**Reaching a set volume per atom in FeOsSb3As (Pm) by adjusting the strain along [010] under uniaxial stress**

This section searches for the strain along [010] under uniaxial stress at which FeOsSb3As (Pm) has a volume per atom of 19.277 Å³, within 0.030 Å³. The runs use SevenNet-l3i5 in SevenNet. Results are available for -3, -1.5, 0, +1.5 and +3 %, and nowhere in between.

First, at 0 %: 19.610 Å³. So far the result is too high, and stretching a crystal usually gives it more volume. This points to -1.5 % as the next setting. It gives 19.452 Å³. Following a straight line through the last two points, the target should be reached near -3.2 %. At -3 %, the closest available setting, the result is 19.290 Å³. This is within the tolerance, so the search ends here.